**Biaxial strain in the (001) plane needed for a chosen volume per atom in Ti3Zn (Pmm2)**

At what biaxial strain in the (001) plane does the volume per atom of Ti3Zn (Pmm2) reach 15.95 Å³, within 0.03 Å³? Calculations with PBEsol in GPAW 26.7.0 were used to find out. Calculations are available only at the following settings: -1.5, -0.75, 0, +0.75 and +1.5 %.

Starting from 0 %, the first result is 15.82 Å³. The value so far is too low. Since stretching a crystal usually gives it more volume, the next setting to try is +1.5 %, which gives 16.09 Å³. A straight line through the last two runs reaches the target at about +0.72 %. The nearest available setting is +0.75 %, which gives 15.96 Å³. This is within the tolerance of the target, so the search stops here after three runs.